Which biaxial strain in the (010) plane gives ZrNb3O8 (Cmmm) a density of 6.594 g/cm³, to within 0.020 g/cm³? Calculations with PBEsol in Quantum ESPRESSO are used to find out. Consider only 0, +1.2, +2.4 and +3.6 %, since runs at any other setting are not possible here.

The first run, at 0 %, gives 6.706 g/cm³.

The value so far is too high. Since stretching a crystal usually lowers its density, the next setting is +1.2 %. It gives 6.605 g/cm³.

The result is within the tolerance of the target value, so no further run is needed. The search took two runs.